Out of 13 crystals that contain mercury, we want the one with a formation energy of -1.1963 eV/atom, within 0.0600 eV/atom. Candidates are calculated in turn with PBE, using CP2K 2026.2. Listed below is the known mean atomic mass for each of the candidates.

```
candidate	structure	mean atomic mass (u)
CdHgPbSe3	P-6	126.2
GaInHgTe4	I-4	127.9
ZnCdHgTe3	P3m1	126.9
ZnHg2Te3	Imm2	141.6
BaHgO2	R-3m	92.5
Li2HgGeO4	C222_1	43.9
HgPt	P4/mmm	197.8
ZnHgO2	Cmmm	74.5
CaMg2HgS4	R3m	52.2
NiCu2Hg	P4/mmm	96.6
Ag2Hg	I4/mmm	138.8
Hg2Bi	cubic Laves	203.4
ZnHgSiS4	I-4	60.3
```

The choice follows a trend seen for crystals that contain mercury. Earlier results show that a higher mean atomic mass mostly comes with a higher formation energy.

The first calculation, for GaInHgTe4, gives a formation energy of -0.4179 eV/atom.

Since that is too high, we choose ZnHgSiS4, with a lower mean atomic mass of 60.3 u, and obtain -0.5882 eV/atom.

That is too high, so the next pick has a lower mean atomic mass: Li2HgGeO4, at 43.9 u. It gives -1.4868 eV/atom.

The linear estimate from the last two results is a mean atomic mass of about 49.2 u. Of those left, CaMg2HgS4 is nearest at 52.2 u: -1.1816 eV/atom.

That is close enough to -1.1963 eV/atom. This crystal is the answer, and the search took four runs.